# Tuning the minimum direct gap of BaO (NiAs type) by pressure

The aim was to find the pressure at which the minimum direct gap of BaO (NiAs type) reached 2.109 eV, within 0.010 eV. This was done with LDA calculations in SIESTA 5.4.2. Runs could be performed only at 0, 4, 8, 12 and 16 GPa.

A first run was made at 0 GPa and gave 2.330 eV. At the outermost setting the value was too high. This left the settings on one side only, and of these 4 GPa was taken next. It gave 2.279 eV. A straight line through the last two runs reached the target at about 17.3 GPa. The nearest available setting was 16 GPa, which gave 2.105 eV. That value was close enough to 2.109 eV, and no further runs were made. In total the search took three runs.